**Finding the strain along [100] under uniaxial stress that gives AlIn3N4 (Pm) the transverse strain we want**

We want to find the strain along [100] under uniaxial stress at which AlIn3N4 (Pm) has a transverse strain of 0.29 %, give or take 0.05 %. To get there, we run PBEsol in VASP. The runs are limited to -2, -1, +1 and +2 %, with nothing in between.

At +2 %, the result is -0.50 %. So far the result is too low. The physics helps here: a crystal that is stretched in one direction usually shrinks across it. Following that, we pick -1 %, which comes out at 0.27 %. That lands inside the tolerance around the target of 0.29 %, so we stop.